Which of 10 crystals of space group P-3m1 has a band gap of 1.538 eV, within 0.100 eV? This was determined by calculating the band gap of one candidate at a time in VASP with HSE06. The structures used were not relaxed with the present method but had been relaxed earlier with r2SCAN.

The following table lists the mean atomic mass of the candidates, which is known beforehand.

| candidate | mean atomic mass (u) |
|---|---|
| Cs2ScCoBr6 | 84.9 |
| Hf2TeN2 | 102.5 |
| Hf2SN2 | 83.4 |
| BaSr2Hf3O9 | 66.1 |
| SrAg2Se2 | 92.3 |
| BaSr2Ti3O9 | 40.0 |
| Hf2SeN2 | 92.8 |
| InAu2BiO4 | 97.7 |
| ScInBN3 | 35.4 |
| TiTa | 114.4 |

Since earlier results for crystals of space group P-3m1 show that a smaller band gap is mostly found together with a higher mean atomic mass, the candidates were chosen accordingly.

For Hf2SN2, taken as the first candidate, 1.735 eV is obtained. As the result is above the target, Cs2ScCoBr6 was chosen next for its higher mean atomic mass (84.9 u). This gives 2.006 eV. For Cs2ScCoBr6, the result went the wrong way despite its mean atomic mass. Other factors besides mean atomic mass clearly play a part, so further candidates are calculated. As the result is above the target, SrAg2Se2 was chosen next for its higher mean atomic mass (92.3 u). This gives 1.490 eV. The search is complete: SrAg2Se2 gives 1.490 eV, after three runs in total.